Among 16 crystals of four elements, is there one whose maximum zone-centre phonon frequency without LO shift comes to 151.0 cm⁻¹, within 30.0 cm⁻¹? The maximum zone-centre phonon frequency without LO shift of each candidate is worked out in turn, using PET-OMAD-S in UPET 0.3.1. Each candidate comes with a known mean atomic mass, listed here:

```
candidate	structure	mean atomic mass (u)
InTlTeSe	Ima2	131.44
Li6CrSiO8	Pm	15.61
Al3In3As5P	P3m1	69.25
MgGe2SeS2	I4/mmm	52.11
AlGaIn6As8	Pm	86.56
InCuAu2Bi	P3m1	156.26
HfTi3CN	Amm2	58.02
ScAuTeS	Pmm2	100.40
In4BSb4As	R3m	103.21
CdAg2GeTe4	I-42m	113.90
Al5InPN5	P3m1	29.23
In4SbAs2P	P-42m	95.23
TaNbV2O10	P4	38.27
TiAlIrRu	F-43m	92.03
Cs2SnPbI6	P4/m	135.31
Al2GaInN4	P3m1	36.82
```

The choice is guided by what earlier results show for crystals of four elements: those with a higher mean atomic mass mostly have a lower maximum zone-centre phonon frequency without LO shift.

The search opens with AlGaIn6As8, and the result is 327.4 cm⁻¹.

Since the value is above the target, a crystal with a higher mean atomic mass comes next. In4BSb4As, whose mean atomic mass is 103.21 u, yields 517.2 cm⁻¹.

In4BSb4As goes the wrong way, which shows that the mean atomic mass alone does not decide the outcome. The search continues. Since the value is above the target, a crystal with a higher mean atomic mass comes next. InCuAu2Bi, whose mean atomic mass is 156.26 u, yields 156.4 cm⁻¹.

This is the crystal being sought, so the search ends here.